### Screening silver-doped crystals by change in volume per atom

This exercise looks for a change in volume per atom of 2.492 %, within 0.100 %, among 11 silver-doped crystals. Candidates are run one after the other with PBE in VASP. Previous calculations provide the distance to the site's neighbours of each candidate. The table lists them.

```
candidate,crystal structure,defect,mean distance to neighbours (Å)
ZnAl4Cu,I422,"Ag-doped, cell of 24 atoms",2.709
GaCuTe2,R-3m,"Ag-doped, cell of 28 atoms",2.902
Fe6PdPt,P4/mmm,"Ag-doped, cell of 32 atoms",2.661
ZnCu2O4,I4_1/amd,"Ag-doped, cell of 28 atoms",2.012
Mg2Zn2HgTe5,R3m,"Ag-doped, cell of 30 atoms",2.766
MnCoSb,half-Heusler,"Ag-doped, cell of 24 atoms",2.694
LiIn2Ru,Heusler,"Ag-doped, cell of 32 atoms",2.803
SrCu2O2,I4_1/amd,"Ag-doped, cell of 30 atoms",2.861
CuAsS,Pnma,"Ag-doped, cell of 24 atoms",2.526
CaZn2Sb2,P-3m1,"Ag-doped, cell of 30 atoms",3.096
Mg4ZnO5,R-3m,"Ag-doped, cell of 40 atoms",2.268
```

For silver-doped crystals, earlier results link a larger distance to the site's neighbours to a smaller change in volume per atom in most cases. The choice of candidates follows this rule.

1. First we calculate Ag-doped MnCoSb: the change in volume per atom is 3.850 %.
2. We need a lower value and therefore a larger distance to the site's neighbours. The next candidate, Ag-doped SrCu2O2 (2.861 Å), yields 0.232 %.
3. A straight line through the last two results puts the target at a distance to the site's neighbours of about 2.757 Å. Of those left, Ag-doped Mg2Zn2HgTe5 comes nearest (2.766 Å), and it gives -0.578 %.
4. The result for Ag-doped Mg2Zn2HgTe5 moved away from the target, against the rule of thumb. The distance to the site's neighbours is therefore not all that counts, and the search goes on. We need a higher value and therefore a smaller distance to the site's neighbours. The next candidate, Ag-doped ZnAl4Cu (2.709 Å), yields 2.462 %.

The result matches the target of 2.492 %, so this is the crystal sought. The search ends after four runs.